The maximum zone-centre phonon frequency without LO shift is calculated with SevenNet-0 in SevenNet 0.13.0 for one candidate at a time, until one of 11 crystals that contain phosphorus gives 400 cm⁻¹ within 5 cm⁻¹.

The following table gives the mean atomic mass of each candidate, known in advance.

```json
[
  {"candidate": "AlBiAsP", "structure": "Pmm2", "mean atomic mass (u)": 85.46},
  {"candidate": "Nb2VPO10", "structure": "Pm", "mean atomic mass (u)": 30.55},
  {"candidate": "In2SbP", "structure": "P-4m2", "mean atomic mass (u)": 95.59},
  {"candidate": "In3SbAsP", "structure": "P3m1", "mean atomic mass (u)": 95.35},
  {"candidate": "Ga5SbP4", "structure": "I-4m2", "mean atomic mass (u)": 59.43},
  {"candidate": "Al4SbAs2P", "structure": "P3m1", "mean atomic mass (u)": 51.31},
  {"candidate": "Hf2Co12P7", "structure": "P-6", "mean atomic mass (u)": 61.00},
  {"candidate": "GaP", "structure": "zinc blende", "mean atomic mass (u)": 50.35},
  {"candidate": "Mn3Co4WP4", "structure": "Pm", "mean atomic mass (u)": 59.02},
  {"candidate": "Ga2In2SbP3", "structure": "Pm", "mean atomic mass (u)": 72.97},
  {"candidate": "In5As3P2", "structure": "R3m", "mean atomic mass (u)": 86.08}
]
```

Earlier results for crystals that contain phosphorus show that those with a higher mean atomic mass mostly have a lower maximum zone-centre phonon frequency without LO shift. This is used to guide the choice of candidates. The search starts with In5As3P2, for which 301 cm⁻¹ is obtained. This is too low, so a crystal with a lower mean atomic mass is taken next: Ga2In2SbP3, with 72.97 u. It gives 323 cm⁻¹. The result is too low. Hf2Co12P7, whose mean atomic mass is lower at 61.00 u, follows and gives 402 cm⁻¹. This crystal is therefore the one that was sought, and the search ends.